# Screening crystals of space group Imm2 for a target band gap

Which of 13 crystals of space group Imm2 has a band gap of 1.434 eV, within 0.100 eV? The candidates are calculated one by one with PBEsol in GPAW. Prior to these calculations, all structures were relaxed with r2SCAN.

The following table gives the mean atomic mass of every candidate, which is known in advance.

| candidate | mean atomic mass (u) |
|---|---|
| Cd3Se2S | 87.9 |
| ReSnTe2S2 | 104.0 |
| B3SbAs2 | 50.7 |
| BaSrZr2O6 | 50.3 |
| Si3Ge3N8 | 29.6 |
| ZnCd2SeS2 | 72.2 |
| ZrSi2Ge2C | 50.8 |
| AlGa4P5 | 46.1 |
| InAu2Sb3 | 145.7 |
| NaNO2 | 17.2 |
| Al2In3Sb5 | 100.7 |
| HfNb3N4 | 64.2 |
| SrCaZr2O6 | 40.6 |

Earlier results for crystals of space group Imm2 show that those with a higher mean atomic mass mostly have a smaller band gap. This guides the choice of candidates.

A first calculation for ZnCd2SeS2 yields 0.992 eV. As the value falls short of the target, the next candidate is chosen with a lower mean atomic mass. This is HfNb3N4 (64.2 u), which yields 0.000 eV. The result for HfNb3N4 does not follow the rule of thumb, as it moved away from the target. The mean atomic mass is therefore not all that matters, and the search is continued. As the value falls short of the target, the next candidate is chosen with a lower mean atomic mass. This is Si3Ge3N8 (29.6 u), which yields 2.122 eV. A straight line through the last two results puts the target at a mean atomic mass of about 40.8 u. Of those left, SrCaZr2O6 comes nearest (40.6 u), and it gives 3.659 eV. Against the rule of thumb, SrCaZr2O6 lies further from the target than the previous candidate. The mean atomic mass alone therefore does not determine the result, and the search proceeds. With the value too high, ZrSi2Ge2C is chosen next for its higher mean atomic mass of 50.8 u. Its result is 0.000 eV. A straight line through the last two results puts the target at a mean atomic mass of about 46.8 u. Of the remaining candidates, AlGa4P5 comes nearest (46.1 u), and it gives 1.496 eV. This crystal is therefore the one sought, and the search ends.